Calculations with PBE in GPAW locate the thickness of a film with (110) faces that brings the density of states near the Fermi level of HfC (rock salt) to 0.306 states/eV per atom, within 0.001 states/eV per atom. Before these calculations, the structures were relaxed with LDA. The runs are restricted to 4.8, 9.7, 14.5 and 19.4 Å.

Run one, at 19.4 Å, gives 0.253 states/eV per atom. A value below the target at the outermost setting leaves settings on one side only. The next, 9.7 Å, yields 0.307 states/eV per atom. The target of 0.306 states/eV per atom is thus met within the tolerance.